I looked for the share of Sb replaced by As at which Li3Sb (I4/mmm) has a lattice parameter b of 4.5457 Å, allowing 0.0100 Å either way, using MACE-MPA-0 in MACE 0.3.16. Runs are possible only at the following settings: 0, 33.3, 66.7 and 100 %.

A first run at 66.7 % gave a value of 4.4536 Å.

The result is too low, but a single run cannot indicate the direction. A second run at 33.3 % gave 4.5488 Å. As this is within the tolerance, no further runs were needed. The search took two runs in total.